The minimum direct gap of NaBiCl4 (single layer) is to be brought to 3.84 eV, within 0.01 eV, by varying the biaxial strain in its plane. Each run is an HSE06@PBE calculation in GPAW. Relaxation of the structures was done first, with PBEsol. Runs are possible only at the following settings: 0, +1, +2 and +4 %.

A first run at 0 % yields 4.02 eV. An extreme setting was tried first, and its value is too high. The search therefore moves to the remaining side, starting with +2 %, which yields 3.93 eV. The last two runs give a linear estimate of about +4.0 %. At +4 %, the nearest available setting, the result is 3.84 eV. The result is close enough to 3.84 eV, and the search is complete after three runs.